The search concerns 12 crystals that contain oxygen. The aim is to find one with an effective hole mass of 1.321 mₑ ± 0.070 mₑ, calculating the candidates one at a time with r2SCAN in VASP.

For each candidate, the band gap is already available from previous calculations.

```
candidate	structure	band gap (eV)
Li8GeSnO8	Amm2	3.94
Y2Hf2O7	C2/m	4.91
Bi2O3	P-3m1	1.48
ZrSi4Sn3S2O14	Pm	1.90
YNbO4	C2/c	4.13
Ti2SiSnO8	Imm2	2.08
LuMgNO	P4/mmm	1.32
Tl2CdSe2O6	R-3m	3.45
La2AlBiO6	C2/m	2.76
HfO2	P2_1/c	4.59
WPb3O6	Fm-3m	0.55
Tl3AsO3	R3m	1.49
```

Among crystals that contain oxygen, a larger band gap has mostly gone with a larger effective hole mass in earlier results. The choice of candidates follows this. The first candidate is Tl3AsO3. Its effective hole mass comes out as 1.027 mₑ. The value lies below the target. Next comes Ti2SiSnO8, which has a larger band gap, namely 2.08 eV, and gives 1.700 mₑ. A straight line through the two most recent points reaches the target at a band gap of roughly 1.75 eV. The nearest candidate left is ZrSi4Sn3S2O14, at 1.90 eV, and its result is 1.270 mₑ. This crystal is the one sought, and the search ends.